Which of 14 sheets that contain selenium attains an electron affinity of 4.003 eV, within a tolerance of 0.070 eV? Candidates are calculated in turn, at the PBEsol level in VASP.

From earlier work, the band gap is available for each of the candidates, and is collected in the following table.

```
candidate,band gap (eV)
In2Se5,1.19
CdBi2Se4,0.72
NbSeSBr2,1.45
Pb4Te3Se,0.93
PbAsSe,0.84
Zr4Se7S,0.82
GeSnSb4Te4Se4,0.18
Zr2Hf4Se7S5,0.60
In4Se5S,0.40
GeSn2Se4S2,0.49
HfSe3,0.17
Bi2TeSe2,1.09
Hf2TeSe3,0.00
Zr2Hf2Se5S3,0.51
```

The choice is guided by earlier results for sheets that contain selenium, in which the electron affinity is mostly smaller where the band gap is larger.

First in line is HfSe3, with a calculated electron affinity of 5.007 eV.

The value lies above the target, and Bi2TeSe2, whose band gap of 1.09 eV is larger, is tried next. The result is 4.830 eV.

To lower the result, a candidate with a larger band gap is needed, and NbSeSBr2 (1.45 eV) is calculated next, giving 3.777 eV.

Joining the last two results by a straight line suggests a band gap near 1.37 eV. Among those left, In2Se5 (1.19 eV) is the nearest and gives 4.221 eV.

The results so far, read alongside the rule that has steered the search, suggest that the desired crystal should have a band gap between 1.19 eV and 1.45 eV. No untried candidate lies in this interval, so the search ends here after four runs, the closest result having been 4.221 eV, for In2Se5.